## Selecting among crystals that contain silicon by formation energy

Which of 10 crystals that contain silicon has a formation energy of -2.67 eV/atom, within 0.10 eV/atom? The formation energy is calculated with PBE+U in VASP 6.6.1, one candidate at a time. For each candidate, the mean atomic mass is known in advance:

```
candidate	structure	mean atomic mass (u)
GdAu9Si2	I4_1/amd	166
Gd2Si3N4O3	P-42_1m	42
GdW2SiB	Cmcm	113
FeNi3Si2O8	Pmc2_1	30
Cs2CoSiO4	Cmc2_1	52
LaCrSi2O7	Cmme	33
Na2VSiO5	P4/nmm	23
Eu3Pd5Si	Imma	113
Rb2Ni2Si2O7	P-31m	35
VInSi2O6	C2/c	32
```

The choice among crystals that contain silicon is guided by earlier results. Within crystals that contain silicon, a higher mean atomic mass mostly comes with a higher formation energy. For Gd2Si3N4O3, the first candidate, the formation energy comes out as -2.36 eV/atom. With the value too high, the next candidate is VInSi2O6, with a lower mean atomic mass (32 u). It yields -2.63 eV/atom. This is the crystal that was looked for, and the search ends.